### The transverse strain of LaNi2Ge2 (I4/mmm) as a function of strain along [001] under uniaxial stress, with a search for a target value

I look for the strain along [001] under uniaxial stress at which the transverse strain of LaNi2Ge2 (I4/mmm) comes to -0.208 %, within 0.030 %, using LDA in VASP 6.6.1. My calculations cover -1, -0.5, +0.5 and +1 % and nothing else.

The first run, at -1 %, gives 0.344 %. So far the result is too high, and a crystal that is stretched in one direction usually shrinks across it. I therefore tried +0.5 % next and got -0.150 %. I move further in the same direction to +1 %, since the last step was not enough. This gives -0.313 %. The search ends without a match. The target, -0.208 %, falls between the results for the neighbouring settings +0.5 % and +1 %, and neither result is within the tolerance. My best run is +0.5 %, with -0.150 %. A linear estimate between the two gives about +0.68 %.